To find the biaxial strain in the (010) plane at which CuSbSe2 (Pnma) attains a band gap of 0.590 eV, within 0.003 eV, we performed a series of PBE+D3(BJ) calculations with SIESTA. The crystal structures used in these calculations had been relaxed beforehand with PBE. Since runs are possible only at -2.4, -1.2, 0, +1.2 and +2.4 %, the answer is restricted to these values.

The search started from 0 %, which gives a value of 0.596 eV. The result lies above the target. Because one run alone does not indicate the direction of change, we carried out a second calculation at +1.2 %, which yields 0.600 eV. Since the change went the wrong way, the following run was placed on the opposite side, at −1.2 %. It gives 0.588 eV. This is close enough to the target of 0.590 eV to fall within the tolerance, which ended the search. If one interpolates between the runs, the target of exactly 0.590 eV is reached near −0.90 %.